# A screen of crystals of space group Cmmm for a chosen longitudinal speed of sound

The search covers 8 crystals of space group Cmmm. Target: a longitudinal speed of sound of 3.724 km/s, within 0.100 km/s. Each run is one SevenNet-0 calculation in SevenNet for one candidate.

From earlier calculations, the volume per atom of each candidate is known:

```
candidate,volume per atom (Å³)
TaNb3O8,12.22
RbTa2O5,13.15
CrWSi4,12.84
YRu2ReSi2,16.42
ZrHfS2O2,17.25
La4TeSO4,21.33
YTaO4,13.70
FePb3S4,23.79
```

Earlier results for crystals of space group Cmmm show that a larger volume per atom mostly goes with a lower longitudinal speed of sound. This guides the choice. We calculate YTaO4 first. It gives 6.060 km/s. The result is above the target. Next: a crystal with a larger volume per atom, namely La4TeSO4 (21.33 Å³). Result: 3.967 km/s. Above the target. Next candidate: FePb3S4, with a larger volume per atom of 23.79 Å³. Result: 3.514 km/s. Result: no match. By the search rule and the data so far, the volume per atom should lie between 21.33 Å³ and 23.79 Å³. The remaining candidates all fall outside this range. Closest result: FePb3S4, with 3.514 km/s.